This search covers 12 crystals of space group C2/m. The target is a minimum direct gap of 2.5 eV, within 0.1 eV. LDA calculations in CP2K 2026.2 are run for one candidate at a time. All calculations start from structures that PBEsol had already relaxed.

Below, the candidates are listed with their known mean atomic mass.

\begin{tabular}{lr}
\hline
candidate & mean atomic mass (u) \\
\hline
Ga2AsP & 61.3 \\
Sc2InN3 & 41.1 \\
SnSiO4 & 35.1 \\
ScAlO3 & 24.0 \\
Sc2AlN3 & 26.5 \\
AlGaInN3 & 42.3 \\
Sc2GaN3 & 33.6 \\
Pb6Te3Se2S & 151.3 \\
Sc3InN4 & 38.2 \\
CdPb5Te6 & 159.5 \\
Pb7Te2S5 & 133.3 \\
Al5InN6 & 27.8 \\
\hline
\end{tabular}

Within crystals of space group C2/m, the mean atomic masses and minimum direct gaps from earlier results mostly move in opposite directions. A higher mean atomic mass thus points to a smaller minimum direct gap. This guides which candidate is tried next.

Candidate one is Ga2AsP. Its calculated minimum direct gap is 0.6 eV. The result falls short of the target. So we choose ScAlO3, whose mean atomic mass is lower at 24.0 u. Its result is 4.3 eV. A straight line through the last two results puts the target at a mean atomic mass of about 42.1 u. Of the crystals left, AlGaInN3 comes nearest with 42.3 u, and it gives 1.3 eV. From a linear estimate through the last two points, the target lies at a mean atomic mass of about 35.0 u. SnSiO4, at 35.1 u, comes closest and returns 2.5 eV. This matches the target of 2.5 eV within the tolerance. It is the crystal that was sought.